Target: a mean nearest-neighbour distance of 2.8450 Å for Ta (bcc), within 0.0020 Å. Calculations with PBE in VASP search over shear strain between [110] and [001]. Runs can be made at 0, +1.12, +2.25 and +3.38 % and at no other settings.

At 0 %, the result is 2.8747 Å.

The first run used the extreme setting and gave a value that is too high, so only settings on one side remain. The next is +2.25 %, which gives 2.8442 Å.

This is within tolerance of the target, 2.8450 Å, and the search ends after two runs.

Interpolation between the runs gives about +2.19 % for exactly 2.8450 Å.